### Mean nearest-neighbour distance of BaB6 (Pm-3m) tuned by thickness of a film with (110) faces

Task: find the thickness of a film with (110) faces at which the mean nearest-neighbour distance of BaB6 (Pm-3m) reached 1.87 Å, within 0.01 Å. Calculations were run with r2SCAN in the unnamed code. Only the settings 6, 9, 12 and 15 Å were available for runs.

The first run, at 9 Å, gave 1.90 Å. Since the value was too high and one run gave no direction, the next run was placed at 15 Å. Result: 1.92 Å.

Stepping the wrong way had made things worse, so 6 Å, on the opposite side, was tried next and gave 1.87 Å. The search ended here, since the result was inside the tolerance. Total: three runs.